Screening crystals of three elements for a chosen band gap

Task: find which of 15 crystals of three elements had a band gap of 1.578 eV, within 0.100 eV. The band gap was calculated with PBE in FLEUR, one candidate at a time. Before these runs, the structures had been relaxed using PBEsol. Candidates, with their mean atomic mass already known:

\begin{tabular}{lrr}
\hline
candidate & structure & mean atomic mass (u) \\
\hline
GaCoRe2 & Heusler & 125.27 \\
CdAg2Pb & Heusler & 133.84 \\
ScInN2 & P-4m2 & 46.95 \\
ZnSiO3 & R32 & 28.29 \\
InAlN2 & P-4m2 & 42.45 \\
V2SiGe & Pmmm & 50.65 \\
TaAl10W & P312 & 52.88 \\
GaInP2 & R-3m & 61.62 \\
Hf4C3N & Pm-3m & 95.50 \\
RhAgO2 & R-3m & 60.69 \\
Li2CuSb & F-43m & 49.80 \\
Ca3HgO4 & P4/mmm & 48.10 \\
Al6P5N & P31m & 27.56 \\
Co2PdPt & C2/m & 104.84 \\
BeCdF4 & Cmmm & 32.90 \\
\hline
\end{tabular}

Guide for the choice: in earlier results for crystals of three elements, those with a higher mean atomic mass mostly had a smaller band gap.

1. Run 1 was on GaCoRe2. The band gap came to 0.000 eV.
2. Too low, so a crystal with a lower mean atomic mass was taken next: Hf4C3N (mean atomic mass 95.50 u). It gave 0.000 eV.
3. Since the value was too low, the next candidate needed a lower mean atomic mass. TaAl10W, at 52.88 u, was run and gave 0.000 eV.
4. Result too low. Moved to a lower mean atomic mass with Al6P5N (27.56 u): 1.522 eV.

Its result lay within the tolerance, so this was the crystal looked for. The search ended after four runs.